It is to be determined at which thickness of a film with (11-20) faces the band gap of MgZnO2 (P3m1) reaches 2.629 eV, within 0.007 eV. This is answered by calculations with r2SCAN in VASP. No setting other than 4.9, 6.5, 8.2 and 9.8 Å can be used in a run.

The initial setting is 6.5 Å, for which the calculation gives 2.728 eV. As the value exceeds the target and the direction of change is not yet known, a further run at 9.8 Å is carried out. It yields 2.589 eV. The target is enclosed by the runs at 6.5 Å and 9.8 Å. A setting between them, 8.2 Å, is therefore chosen, and 2.626 eV is obtained. With this result inside the tolerance, the search is complete after three runs.